Goal: find the pressure at which the minimum direct gap of BaSe (rock salt) equals 2.03 eV to within 0.02 eV. Method: optB88-vdW calculations in CP2K 2026.2. The available settings are 0, 1.5, 3 and 6 GPa. Values between them cannot be run.

At 0 GPa, the first run gives 2.35 eV. The result of the first run, made at the edge of the range of settings, was above the target. This leaves settings on one side only. Of these, 3 GPa is run next, with the result 2.19 eV. A straight line through the last two runs reaches the target at about 6.0 GPa. The nearest available setting is 6 GPa, and it gives 2.03 eV. No further runs are needed, because this value is within the tolerance. In total, the search took three runs.